Finding a crystal with a chosen minimum direct gap among crystals that contain aluminium

In this example we had 15 crystals that contain aluminium and wanted to find one with a minimum direct gap of 1.6 eV, within 0.1 eV. We calculated the minimum direct gap with mBJ in VASP, one candidate at a time. As a first step, done beforehand, the crystal structures had been relaxed with PBEsol.

For every candidate, the mean atomic mass was known in advance. It is given in the table below.

```
candidate      structure  mean atomic mass (u)
ScAlBi2O6            R-3                    59
AlN              WC type                    20
AlBP2               P3m1                    25
AlGa3In2Sb6           Cm                   100
AlGaIn2N4            I-4                    48
AlGa4Sb5             I-4                    91
AlInP2             P-4m2                    51
ScAl2InN4           P2/m                    34
InAlSb2            P-4m2                    96
Al2GaN3           Cmc2_1                    28
AlAs         zinc blende                    51
Al2AsP             P-4m2                    40
Al4Sb3As           P-43m                    69
SrAl2SnO6            R32                    36
Al4As3P             Amm2                    45
```

We used a trend seen in earlier results for crystals that contain aluminium: those with a higher mean atomic mass mostly had a smaller minimum direct gap. This guided which candidate we picked. We began with Al2AsP and obtained a minimum direct gap of 2.2 eV. This was too high, so next we chose a crystal with a higher mean atomic mass: ScAlBi2O6, whose mean atomic mass is 59 u. It gave 3.6 eV. The result for ScAlBi2O6 moved away from the target, against the rule of thumb. So the mean atomic mass was not all that mattered. We continued the search. We were above the target. Following the rule of thumb, we tried AlGa3In2Sb6, whose mean atomic mass of 100 u is higher. The result was 0.6 eV. We drew a straight line through the last two results. It reached the target at a mean atomic mass of about 86 u, so we took AlGa4Sb5, the closest remaining candidate at 91 u. It gave 1.1 eV. We were below the target. Following the rule of thumb, we tried Al4Sb3As, whose mean atomic mass of 69 u is lower. The result was 1.6 eV. Since this matched the target of 1.6 eV closely enough, we had found the crystal we wanted.